This search looked for the pressure that gave CsBr (CsCl type) a change in volume per atom of -8.9 %, within 0.5 %. The change in volume per atom was calculated with SCAN, using GPAW. For this question, the available settings were 1, 2, 3 and 4 GPa, and each run used one of these values.

I started at 4 GPa, which gave -14.7 %.

With the first result too low at the outermost setting, only one direction was left to search. I then ran 2 GPa, and it gave -9.0 %.

The result was within the tolerance, and the search ended here after two runs.